**Target Debye temperature: candidates among crystals of two elements**

Using VASP with PBEsol, we calculate the Debye temperature of 10 crystals of two elements one by one until one comes to 347.5 K, within 10.0 K. The table lists the mean nearest-neighbour distance for each candidate, taken from earlier calculations.

```
candidate,structure,mean nearest-neighbour distance (Å)
SiSb,rock salt,2.795
Li2Ag,P6/mmm,2.624
La3Pb,Cu3Au type,3.526
YSb,rock salt,3.060
K3Ag,Cu3Au type,3.979
NbMo2,P4/mmm,2.738
LaB6,Pm-3m,1.847
NiSn,P6/mmm,2.608
AlCu,WC type,2.569
Ga2O3,C2/m,1.868
```

In earlier results for crystals of two elements, the mean nearest-neighbour distance and the Debye temperature mostly moved in opposite directions, with a larger mean nearest-neighbour distance matching a lower Debye temperature. This informs which candidate comes next.

We begin with AlCu, which gives 429.1 K. The result exceeds the target. We move to a larger mean nearest-neighbour distance and take SiSb (2.795 Å), which yields 340.9 K. That meets the target of 347.5 K within the tolerance. The search ends here, after two runs.